Exercise: screening crystals of space group Fmmm for a chosen volume per atom

Among 8 crystals of space group Fmmm, which one has a volume per atom of 14.959 Å³, within 0.200 Å³? I find out with PBEsol calculations in the unnamed plane-wave code, one crystal at a time.

For each candidate I already have the mean atomic mass, shown in the table below.

\begin{tabular}{lr}
\hline
candidate & mean atomic mass (u) \\
\hline
Al2Co3Cu3 & 52.68 \\
Nd2NiO4 & 58.74 \\
TaMoSi & 101.66 \\
MnCoB & 41.56 \\
TiW2 & 138.52 \\
ZrMoSi & 71.75 \\
Al2Co3Ag3 & 69.30 \\
Al2Co3Au3 & 102.71 \\
\hline
\end{tabular}

For crystals of space group Fmmm, a higher mean atomic mass has mostly gone with a larger volume per atom in earlier results, and this guides my choice. For Nd2NiO4, the first candidate, I get a volume per atom of 12.226 Å³. This is too low, so I take a crystal with a higher mean atomic mass next: TaMoSi, whose mean atomic mass is 101.66 u. It gives 15.015 Å³. This is the crystal I was looking for, so the search ends after two runs.